Here is the question. At which pressure does the elastic constant C12 of FeS2 (Pa-3) reach 93 GPa, within 3 GPa? We answer it with PBEsol calculations in VASP. Nothing between the listed points is computed. The available settings are 0, 5, 10, 15 and 20 GPa.

The search begins at 0 GPa, which gives 47 GPa. At the extreme setting used first, the computed value is too low. The remaining settings lie on a single side, and 10 GPa is taken next. It gives 73 GPa.

The last two runs define a straight line. That line reaches the target around 17.7 GPa. So we go to 20 GPa, which gives 101 GPa. Use the last two points for a linear estimate. That gives about 17.1 GPa. The available setting nearest to it is 15 GPa, with 87 GPa. Look at 15 GPa and 20 GPa, which sit next to each other. The target 93 GPa falls between their results. But neither one is close enough. Of the two, 15 GPa comes closest, at 87 GPa. Drawing a line between them, we would hit the target near 17.1 GPa.